Using GPAW 26.7.0 and HSE06@PBE, the band gap of 10 crystals of space group Cm is calculated candidate by candidate until one reaches 0.68 eV within 0.06 eV. Before these calculations, all structures were relaxed with a different method, PBE.

The candidates, with their known mean atomic mass, are:

<table>
<tr><th>candidate</th><th>mean atomic mass (u)</th></tr>
<tr><td>B6PN5</td><td>14</td></tr>
<tr><td>Si4Sn</td><td>46</td></tr>
<tr><td>In4TeSe2S</td><td>97</td></tr>
<tr><td>Al3GaIn2As6</td><td>69</td></tr>
<tr><td>Al2GaIn5As2P6</td><td>65</td></tr>
<tr><td>HfW2SnO10</td><td>59</td></tr>
<tr><td>MgCd7Te5Se3</td><td>105</td></tr>
<tr><td>Al5GaAs4P2</td><td>47</td></tr>
<tr><td>Al3GaIn2Sb6</td><td>93</td></tr>
<tr><td>Al3GaIn2P6</td><td>47</td></tr>
</table>

To guide the choice, we use a trend from earlier results for crystals of space group Cm: those with a higher mean atomic mass mostly have a smaller band gap.

We begin with Al2GaIn5As2P6 and obtain 1.07 eV. Too high, then. Next is Al3GaIn2As6, whose mean atomic mass of 69 u is higher, and it yields 1.15 eV. The value for Al3GaIn2As6 went the wrong way, which shows that mean atomic mass alone does not decide the outcome. We go on. To bring the value down, Al3GaIn2Sb6 is calculated (mean atomic mass 93 u, higher): 0.77 eV. Drawing a straight line through the last two points suggests a mean atomic mass of roughly 99 u. We take In4TeSe2S, with 97 u, and obtain 0.64 eV. Since this crystal meets the target, the search is complete after four runs.